Which of 11 crystals that contain gold has a density of states near the Fermi level of 0.277 states/eV per atom, within 0.010 states/eV per atom? To answer this, rSCAN calculations in GPAW 26.7.0 were run for one candidate at a time. The calculations used structures relaxed beforehand with PBEsol. The table below gives the known mean atomic mass of every candidate.

\begin{tabular}{lrr}
\hline
candidate & structure & mean atomic mass (u) \\
\hline
ScAu2 & I4/mmm & 146 \\
Al2Cu2Au3Pd2 & P3m1 & 109 \\
GaAu4Pb & R3 & 177 \\
AgAuPdSn & Pmn2\_1 & 132 \\
CuAgAuSn & F-43m & 122 \\
Cu3Au & Cu3Au type & 97 \\
AgAu & Pmmn & 152 \\
ZrAu2 & I4/mmm & 162 \\
Li2AuBi & F-43m & 105 \\
LaCdCuAu & F-43m & 128 \\
Au3Pd & Cu3Au type & 174 \\
\hline
\end{tabular}

For crystals that contain gold, earlier results indicated that the density of states near the Fermi level was mostly higher when the mean atomic mass was higher. Candidates were picked on that basis.

First, GaAu4Pb was calculated. Its density of states near the Fermi level came out as 0.344 states/eV per atom.

Above target, so the search moved to a lower mean atomic mass: Au3Pd (174 u) gave 0.325 states/eV per atom.

Too high. A lower mean atomic mass was sought, and ZrAu2, at 162 u, gave 0.530 states/eV per atom.

The rule of thumb failed for ZrAu2, whose result lay further from the target. The mean atomic mass was therefore not the whole story, and the search proceeded. Since the value exceeded the target, LaCdCuAu was chosen for its lower mean atomic mass of 128 u. Its result was 0.856 states/eV per atom.

For LaCdCuAu, the value went the wrong way despite the rule of thumb. The mean atomic mass alone did not decide the outcome, and the search went on. Since the value exceeded the target, Cu3Au was chosen for its lower mean atomic mass of 97 u. Its result was 0.274 states/eV per atom.

This crystal met the target, so the search stopped here.